This page records a search for the biaxial strain in the (0001) plane that gives Si6GeSn2C7 (P3m1) a mean nearest-neighbour distance of 1.961 Å, within 0.001 Å. All runs were made with PET-MAD-S 1.6 in UPET 0.3.1. No settings other than 0, +0.8, +1.6 and +2.4 % are accessible for the runs.

First, 0 % is tried. This gives 1.958 Å. It is known that stretching a crystal usually moves its atoms apart. With the current value too low, the search was therefore moved to +0.8 %, which gave 1.961 Å. This result is accepted, as it falls within the tolerance of the target. The search required two runs.